We have 16 crystals that contain nickel. We want one with a density of states near the Fermi level of 0.30 states/eV per atom, give or take 0.03 states/eV per atom. Each candidate is calculated separately with MS2 in VASP 6.6.1. Before these calculations, the structures were relaxed. The method used for that step was r2SCAN.

The mean atomic mass does not need to be calculated. The table below gives it for every candidate.

\begin{tabular}{lrr}
\hline
candidate & structure & mean atomic mass (u) \\
\hline
ZrHf2NiSi4 & Pm & 77.4 \\
Ni2AuSn & F-43m & 108.3 \\
InNi2Au & F-43m & 107.3 \\
Ni2IrSi6 & I4/mmm & 53.1 \\
NiCu5Sn2 & Amm2 & 76.7 \\
NiIrSiGe & Pmc2\_1 & 87.9 \\
NiSi & Pnma & 43.4 \\
FeNi3 & Cu3Au type & 58.0 \\
AlNi2Au & F-43m & 85.3 \\
Nb2NiPt & P2/m & 109.9 \\
VNi2 & Immm & 56.1 \\
LaNi2Sn2 & I4/mmm & 98.7 \\
LiNi3Cu3Sn & Amm2 & 61.5 \\
Ta2Ni & I4/mcm & 140.2 \\
Zr2HfNiSi4 & Pm & 66.5 \\
NiIrSi2 & Pmn2\_1 & 76.8 \\
\hline
\end{tabular}

For crystals that contain nickel, a higher mean atomic mass mostly goes with a higher density of states near the Fermi level. Earlier results show this. It helps us pick the next candidate. Our first choice is ZrHf2NiSi4. For it we obtain 0.50 states/eV per atom. The target is lower than this. We move to a crystal with a lower mean atomic mass. That is VNi2, at 56.1 u. The result is 0.84 states/eV per atom. The result for VNi2 is a surprise. It lies further from the target, although the mean atomic mass suggested otherwise. The mean atomic mass is not the only factor. The search continues. To bring the value down, we move to NiSi, whose mean atomic mass of 43.4 u is lower. Its result is 0.27 states/eV per atom. So this crystal matches the target of 0.30 states/eV per atom. We can stop the search now.